In this example we search 10 aluminium-doped crystals for one with a substitution energy of −0.560 eV, within 0.090 eV. Each candidate's substitution energy is calculated in turn with HSE06 in the unnamed code.

From earlier calculations we already know the change in volume per atom of each candidate:

```
candidate    crystal structure                      defect  change in volume (%)
Rh                         fcc  Al-doped, cell of 27 atoms                  0.07
NiSi                     P2_13  Al-doped, cell of 32 atoms                  0.14
Zn4BeTe2Se3               Imm2  Al-doped, cell of 30 atoms                  1.33
In4CdP4S                   R3m  Al-doped, cell of 40 atoms                 −1.18
Hf5Ge3                P6_3/mcm  Al-doped, cell of 32 atoms                  0.39
Y5Si3                 P6_3/mcm  Al-doped, cell of 32 atoms                  1.05
CuIrGeS4                  Imma  Al-doped, cell of 28 atoms                 −0.11
InTe                 rock salt  Al-doped, cell of 32 atoms                 −0.78
Ga2Te5                    I4/m  Al-doped, cell of 56 atoms                  0.12
Hf2Ge                   I4/mcm  Al-doped, cell of 24 atoms                  0.64
```

In earlier results for aluminium-doped crystals, the change in volume per atom and the substitution energy mostly rise together, with a larger change in volume per atom going with a higher substitution energy. This tells us which candidate to pick.

Our first calculation is for Al-doped Hf2Ge, and it gives 1.067 eV.

We are above the target, so we go to Al-doped InTe, whose change in volume per atom is smaller at −0.78 %. This gives 0.184 eV.

That is too high, so we pick a crystal with a smaller change in volume per atom: Al-doped In4CdP4S, whose change in volume per atom is −1.18 %. It gives −0.668 eV.

It is worth pausing to see why we stop here. The guiding rule, together with what we have calculated, tells us that change in volume per atom ought to lie between −1.18 % and −0.78 %. When we check the remaining candidates, none of them does. The best result we obtained was for Al-doped In4CdP4S, at −0.668 eV, after three runs in all.